Task: find the pressure at which the lattice parameter a of Sc2CdSnO6 (P-6m2) reaches 3.4934 Å, within 0.0020 Å. Calculations with r2SCAN in the unnamed plane-wave code answer this. Runs are possible only at 0, 3, 6 and 9 GPa.

A first calculation at 0 GPa yields 3.5280 Å. Pressure usually shortens the lattice parameters. As the value is too high, 6 GPa is the next setting to try. It gives 3.5054 Å.

A straight line through the last two runs reaches the target near 9.2 GPa. The nearest available setting, 9 GPa, gives 3.4943 Å. That meets the target within the tolerance. The search stops here after three runs.

All runs are collected in the following table in the order of execution.

| pressure (GPa) | a (Å) |
|---|---|
| 0 | 3.5280 |
| 6 | 3.5054 |
| 9 | 3.4943 |